Among 11 crystals of space group P3m1 that contain nitrogen, one with an elastic constant C12 of 98 GPa, within 2 GPa, was sought. Candidates were calculated one after another with PBEsol in VASP.

The formation energy of each candidate was known from earlier calculations and is listed below.

```
candidate,formation energy (eV/atom)
Ti3AlN4,-1.4331
ZrMoN,-0.8839
HfMoN,-0.9396
Al3GaIn2N6,-0.7778
TiMoN,-0.9988
AlIn2N3,-0.4153
TaVN,-0.9804
InSiCN,-0.1151
AlB2N3,-1.0851
ScAl2N3,-1.4839
HfNbMo2N4,-0.9709
```

The choice of candidates followed a trend seen in earlier results for crystals of space group P3m1 that contain nitrogen: where the formation energy was higher, the elastic constant C12 was mostly lower.

1. First, TiMoN was calculated. Its elastic constant C12 came out as 108 GPa.
2. Above target, so the search moved to a higher formation energy: HfMoN (-0.9396 eV/atom) gave 115 GPa.
3. The rule of thumb failed for HfMoN, whose result lay further from the target. The formation energy was therefore not the whole story, and the search proceeded. Since the value exceeded the target, Al3GaIn2N6 was chosen for its higher formation energy of -0.7778 eV/atom. Its result was 113 GPa.
4. The result lay above the target. The next candidate, AlIn2N3, had a higher formation energy (-0.4153 eV/atom) and gave 102 GPa.
5. Too high. A higher formation energy was sought, and InSiCN, at -0.1151 eV/atom, gave 97 GPa.

The match was found here, after five runs.